We ask at which share of Zn replaced by Ga the lattice parameter c of La2Zn2SbAsO2 (P4mm) reaches 9.364 Å, within 0.008 Å, and answer this with calculations using r2SCAN in the unnamed plane-wave code. Only the settings 0, 6.25, 12.5 and 25 % enter the calculations, so the answer must come from among them.

Starting at 25 %, we find 9.207 Å.

With the first run at the edge of the range and its value too low, every remaining candidate lies on one side. The search turns to 12.5 % and obtains 9.265 Å.

The direction is right, but the step falls short. At 0 %, further along, we obtain 9.366 Å.

This meets the target of 9.364 Å within the tolerance, so no further runs are needed.

Interpolation between the runs puts exactly 9.364 Å at about 0.25 %.